Looking for the share of Os replaced by Ru that gives AlOs (CsCl type) a Grüneisen parameter of 1.880 (within 0.007). Using PBEsol in VASP 6.6.1. We can compute at 0, 25, 50, 75 and 100 % and at no other settings.

Started at 100 %. Result: 1.836.

Too low at the first run, which sat at the edge of the settings. So we can only go one way. The next run uses 75 %. Result: 1.878. Close enough to 1.880. Search done after two runs.